The question addressed here is which of 11 crystals of space group Pm has a transverse speed of sound of 1.98 km/s, within 0.04 km/s. The transverse speed of sound is calculated with Stillinger-Weber in LAMMPS 22 Jul 2025 for one candidate at a time. Each candidate's mean atomic mass is available beforehand and is given in the following table.

```
candidate	mean atomic mass (u)
Cd2Hg2Te3S	130
Zn4TeSeS2	67
Cd5Te3SeS	106
Zn5CdHg2Te8	116
Zn5CdHg2Se8	92
Zn2Hg2Se3S	100
Hg6TeSe3S2	136
Zn5CdHg2S8	69
Hg4Se3S	134
Zn5Hg3S8	74
Zn6Te3Se2S	80
```

Earlier results for crystals of space group Pm show that those with a higher mean atomic mass mostly have a lower transverse speed of sound, and this trend guides the choice of candidates.

1. The first crystal calculated is Zn5CdHg2Te8, which gives 1.74 km/s.
2. Since this is too low, a crystal with a lower mean atomic mass is taken next: Zn2Hg2Se3S, with a mean atomic mass of 100 u, which gives 1.95 km/s.

With this result, the crystal in question is identified as the one that was sought, after two runs in total.